Using VASP with PBEsol, we search for the biaxial strain in the (010) plane at which the volume per atom of AlGa2As2P (Imm2) equals 21.59 Å³, allowing 0.04 Å³. Runs can be performed at -3, -2, -1 and 0 %, but not at any intermediate setting.

Starting at 0 %, we obtain 21.89 Å³. So far the value is too high. We know that stretching a crystal usually gives it more volume, so the search continues with −2 % and obtains 21.29 Å³. Fitting a straight line to the last two runs gives about −1.0 %. Running at −1 %, the nearest setting, yields 21.58 Å³. This matches the target of 21.59 Å³ within the tolerance, so the search ends.